Using VASP 6.6.1 with HSE06, we locate the biaxial strain in the (0001) plane at which AuSn (NiAs type) reaches a density of 11.225 g/cm³ to within 0.030 g/cm³. The available settings are limited to -2, -1, 0, +1 and +2 %.

At 0 %, the first calculation yields 11.383 g/cm³.

The current value is too high. Since stretching a crystal usually lowers its density, the next run uses +2 % and gives 11.060 g/cm³.

A straight line through the last two runs reaches the target at about +1.0 %. The nearest available setting is +1 %, which gives 11.221 g/cm³.

This lies within the tolerance of the target, and the search ends here.

The following table collects every run from this section, in the order of execution.

| strain (%) | density (g/cm³) |
|---|---|
| 0 | 11.383 |
| 2 | 11.060 |
| 1 | 11.221 |